The aim was to find the biaxial strain in the (100) plane at which the mean nearest-neighbour distance of SiO2 (rutile) reached 1.734 Å, within 0.002 Å. This was answered with BKS calculations in LAMMPS 22 Jul 2025. No runs were possible between or beyond the listed settings, which were -2, -1, 0, +1 and +2 %.

The search began at 0 %, which gave 1.754 Å. So far the value had been too high. It is known that stretching a crystal usually moves its atoms apart. On that basis -1 % was chosen next, and it gave 1.744 Å. From the last two runs, a linear estimate pointed to about -2.0 %. At -2 %, the nearest setting available, the result was 1.734 Å. That met the target of 1.734 Å within the tolerance, so the search stopped.